Question: at which share of Cd replaced by Mg does ZnCdO2 (P3m1) reach a density of 5.89 g/cm³, to within 0.10 g/cm³? The answer comes from PBEsol calculations run in VASP. Keep in mind that results exist only at 0, 33.3, 66.7 and 100 %.

Starting at 33.3 %, we get 5.67 g/cm³.
Too low so far. To see which way the value moves, we add a run at 66.7 %, which gives 5.02 g/cm³.
That moved away from the target, so we switch to the other side and try 0 %, which gives 6.25 g/cm³.
The results for 0 % and 33.3 % bracket the target of 5.89 g/cm³, and there is no setting between them. Neither is within the tolerance, so the search stops without a match. The nearest result is 5.67 g/cm³, from 33.3 %. Connecting the two results by a straight line, the target is met at about 21 %.